This search asks at which biaxial strain in the (10-10) plane the density of CoAuSi4 (R-3m) reaches 6.583 g/cm³, within 0.008 g/cm³. PBE calculations in VASP answer it. For this question, the data set offers runs at -0.8, 0, +0.8 and +1.6 % and nowhere else.

Starting at 0 %, the calculation gives 6.640 g/cm³. So far the result is too high. Because stretching a crystal usually lowers its density, the next run uses +1.6 % and obtains 6.529 g/cm³. Drawing a straight line through the last two results, we expect the target at about +0.82 %. The run at +0.8 %, the nearest option, yields 6.586 g/cm³. With this result inside the tolerance, the search is complete.